Finding the strain along [001] under uniaxial stress that gives GaInN2 (P-4m2) a chosen mean nearest-neighbour distance

At what strain along [001] under uniaxial stress does the mean nearest-neighbour distance of GaInN2 (P-4m2) reach 2.0177 Å, within 0.0006 Å? We answer this with calculations using PBEsol in VASP. Only the following settings are available for runs: 0, +1.5, +3 and +4.5 %.

We begin at 0 % and obtain 2.0141 Å. At this stage the value is too low. Physics helps with the next step: stretching a crystal usually moves its atoms apart. We therefore choose +3 %, which gives 2.0192 Å. The linear estimate from the last two runs is about +2.1 %. The nearest setting we can use is +1.5 %, and it yields 2.0164 Å. No setting meets the target of 2.0177 Å. Its value lies between the results for the neighbouring settings +1.5 % and +3 %, but both miss the tolerance. The nearer one is +1.5 %, which gives 2.0164 Å. Interpolating linearly between them, the target would be reached at about +2.2 %.

For reference, all runs are collected in the following table in the order they were made.

| strain (%) | mean nearest-neighbour distance (Å) |
|---|---|
| 0 | 2.0141 |
| 3 | 2.0192 |
| 1.5 | 2.0164 |